To find a formation energy of -0.344 eV/atom within 0.040 eV/atom among 8 crystals that contain rubidium, we calculated the candidates one at a time with PET-OMAD-S+D3(BJ) in UPET. Earlier calculations have already provided the mean nearest-neighbour distance for all candidates. They are:

| candidate | mean nearest-neighbour distance (Å) |
|---|---|
| CsRbSn2Cl6 (P4/mmm) | 2.9353 |
| Rb2LuAgI6 (Fm-3m) | 3.1242 |
| RbMg2AsSe (I-4m2) | 2.6428 |
| Rb2GeSnBr6 (P4/mmm) | 2.9396 |
| CsRbPb2Cl6 (P4/mmm) | 2.9966 |
| RbZn2AsSe (I-4m2) | 2.5334 |
| CsRbBa2Cl6 (P4/mmm) | 3.1691 |
| CsRbAgSbCl6 (F-43m) | 2.8116 |

In earlier results for crystals that contain rubidium, the ones with a larger mean nearest-neighbour distance have mostly had a lower formation energy. We use this to pick the next candidate. We start with RbMg2AsSe, which gives -0.675 eV/atom. The result is below the target, so the next candidate should have a smaller mean nearest-neighbour distance. RbZn2AsSe, with 2.5334 Å, comes out at -0.321 eV/atom. This is the crystal the search was after, found after two runs.